Question: which of 11 nickel-doped crystals that contain nitrogen reaches a change in volume per atom of -0.77 %, within 0.03 %? I compute candidates one by one using PBEsol in the unnamed plane-wave code.

Known distances to the site's neighbours from earlier calculations, one per candidate:

| candidate | crystal structure | defect | mean distance to neighbours (Å) |
|---|---|---|---|
| WN | WC type | Ni-doped, cell of 36 atoms | 2.2638 |
| AlN | zinc blende | Ni-doped, cell of 54 atoms | 1.9350 |
| NbN | WC type | Ni-doped, cell of 36 atoms | 2.3064 |
| GaN | zinc blende | Ni-doped, cell of 32 atoms | 1.9357 |
| SiN2 | Pa-3 | Ni-doped, cell of 48 atoms | 1.9220 |
| BN | wurtzite | Ni-doped, cell of 72 atoms | 1.7917 |
| VWN2 | Imm2 | Ni-doped, cell of 32 atoms | 2.2042 |
| V2N3 | P-3m1 | Ni-doped, cell of 35 atoms | 2.0965 |
| ZrTi2Cr2N5 | R3m | Ni-doped, cell of 40 atoms | 2.1256 |
| CuPN2 | I-42d | Ni-doped, cell of 64 atoms | 2.0366 |
| TiN | rock salt | Ni-doped, cell of 32 atoms | 2.1181 |

Within nickel-doped crystals that contain nitrogen, earlier results link a larger distance to the site's neighbours to a smaller change in volume per atom in most cases. I let this steer the search.

Starting with Ni-doped ZrTi2Cr2N5, I obtain 0.21 %.

The result is above the target. Next is Ni-doped NbN, whose distance to the site's neighbours is larger at 2.3064 Å. It gives -0.75 %.

That puts it within the tolerance of the target, so this is the crystal sought, found after two runs.